# Locating a chosen formation energy among crystals that contain scandium

The search concerns 12 crystals that contain scandium, and the goal is a formation energy of -1.539 eV/atom, within 0.100 eV/atom. With PBEsol in VASP, the candidates are calculated one at a time. Earlier calculations give the mean nearest-neighbour distance of each candidate, as listed in the following table.

```
candidate,mean nearest-neighbour distance (Å)
ErSc (WC type),3.321
YScB4 (Immm),2.096
ScGaInN3 (P3m1),2.206
YSc3Ga3In2Sb9 (P31m),2.879
HoScSb2 (R-3m),2.955
ScNb2 (P6_3/mmc),2.784
Sc2AlGaCd2O8 (Pm),1.986
YSc3GaN5 (Cm),2.179
LaScO3 (C2/m),2.100
ScIr3 (Cu3Au type),2.757
ScNbCd2O6 (P4/mmm),2.092
Sc2GaN3 (I4/mmm),2.153
```

Among crystals that contain scandium, a larger mean nearest-neighbour distance has mostly gone together with a higher formation energy in earlier results, and the search makes use of this.

A first calculation, for HoScSb2, yields a formation energy of -0.941 eV/atom. Since the value exceeds the target, the search moves to ScIr3, whose mean nearest-neighbour distance of 2.757 Å is smaller. Its result is -0.593 eV/atom. The result for ScIr3 moved away from the target, against the rule of thumb, so the mean nearest-neighbour distance is evidently not all that counts. The search therefore continues. With the last value too high, ScGaInN3 is taken next, as its mean nearest-neighbour distance (2.206 Å) is smaller. The calculation yields -0.668 eV/atom. Above the target as it is, this result calls for a crystal with a smaller mean nearest-neighbour distance. The choice falls on Sc2AlGaCd2O8, with 1.986 Å, which gives -2.464 eV/atom. Fitting a straight line to the last two results gives about 2.099 Å as the mean nearest-neighbour distance for the target. With 2.100 Å, LaScO3 is the nearest candidate left, and it comes out at -3.559 eV/atom. With LaScO3, the result departs from the target rather than approaching it. This shows that the mean nearest-neighbour distance is not all that matters, and the search continues. With the last value too low, YSc3GaN5 is taken next, as its mean nearest-neighbour distance (2.179 Å) is larger. The calculation yields -1.588 eV/atom. This crystal is the one sought, and the search ends after six runs.